Finding the shear strain between [001] and [110] that gives Ga2InSb2As (I-4m2) a chosen mean nearest-neighbour distance

Here the shear strain between [001] and [110] serves as the setting to be tuned. The goal is a mean nearest-neighbour distance of 2.8044 Å for Ga2InSb2As (I-4m2), within 0.0020 Å, as calculated with PBEsol in VASP. The calculations are available only at the following settings: 0, +1.5, +3 and +4.5 %.

The initial setting is 0 %. It gives 2.8523 Å.

The first run was made at an extreme setting. Its result was too high. This left only the settings on one side as candidates. The next choice was +3 %, which gave 2.8198 Å.

A straight line through the last two runs reaches the target at about +4.4 %. The nearest available setting is +4.5 %, which gives 2.8053 Å.

The result meets the target of 2.8044 Å within the tolerance. No further run is needed, and the search ends after three runs.